Germanium-doped crystals that contain sulfur screened for maximum gap near the Fermi level

Which of 10 germanium-doped crystals that contain sulfur has a maximum gap near the Fermi level of 1.476 eV, within 0.060 eV? The maximum gap near the Fermi level is calculated with r2SCAN in the unnamed code, one candidate at a time.

Below are the candidates with their distance to the site's neighbours, taken from earlier calculations.

| candidate | crystal structure | defect | mean distance to neighbours (Å) |
|---|---|---|---|
| BeS | zinc blende | Ge-doped, cell of 54 atoms | 2.271 |
| In2HgS4 | I4_1/amd | Ge-doped, cell of 28 atoms | 2.546 |
| In2Ag2Se3S | C2 | Ge-doped, cell of 32 atoms | 2.494 |
| ZnCu2SiS4 | Pmn2_1 | Ge-doped, cell of 32 atoms | 2.242 |
| Ga2Ag2TeS3 | C2 | Ge-doped, cell of 32 atoms | 2.486 |
| ZnS | zinc blende | Ge-doped, cell of 32 atoms | 2.575 |
| BeAg2SiS4 | I-4 | Ge-doped, cell of 40 atoms | 2.229 |
| SnS2 | Fd-3m | Ge-doped, cell of 48 atoms | 2.444 |
| SnS | Pnma | Ge-doped, cell of 32 atoms | 2.764 |
| Cu2ZnSnS4 | I-4 | Ge-doped, cell of 32 atoms | 2.574 |

The choice is guided by earlier results. For germanium-doped crystals that contain sulfur, a larger distance to the site's neighbours mostly means a smaller maximum gap near the Fermi level. We start with Ge-doped In2HgS4, which gives 0.377 eV. Too low. Next comes Ge-doped ZnCu2SiS4, whose distance to the site's neighbours is smaller at 2.242 Å. Its result is 1.438 eV. This crystal is the one we were looking for. The search ends after two runs.